Among 16 crystals of two elements, one is sought whose density equals 2.71 g/cm³ within 0.40 g/cm³. The candidates are calculated one after the other with r2SCAN in GPAW.

The candidates are listed below together with their known mean atomic mass.

| candidate | mean atomic mass (u) |
|---|---|
| Ge5Sn3 (Pm) | 89.9 |
| PtGe2 (I4/mmm) | 113.4 |
| Cu3Ir (Cu3Au type) | 95.7 |
| Si5Sn3 (R3) | 62.1 |
| PdB (Pnma) | 58.6 |
| GaSi (wurtzite) | 48.9 |
| AuMo (CsCl type) | 146.5 |
| AuBr (rock salt) | 138.4 |
| Ca3P4 (Fdd2) | 34.9 |
| TaGe (zinc blende) | 126.8 |
| MoSn (P2_13) | 107.3 |
| MnFe3 (P-6m2) | 55.6 |
| Hf3C2 (P6_3/mmc) | 111.9 |
| Si7Sn9 (P3m1) | 79.1 |
| MgZn2 (cubic Laves) | 51.7 |
| TaV2 (cubic Laves) | 94.3 |

Since earlier results for crystals of two elements show that a higher mean atomic mass mostly accompanies a higher density, this relation serves as a guide in choosing among the candidates. The search begins with Si7Sn9. Its density is calculated to be 4.68 g/cm³. To lower the result, the search moves to a lower mean atomic mass: PdB, with 58.6 u, gives 9.02 g/cm³. For PdB, the result moved in the wrong direction, which shows that the mean atomic mass is not the sole guide. The search is continued. Since the value is too high, a candidate with a lower mean atomic mass is chosen, namely Ca3P4 (34.9 u). The calculation gives 2.58 g/cm³. This lies within the tolerance, and the crystal is accordingly the one sought.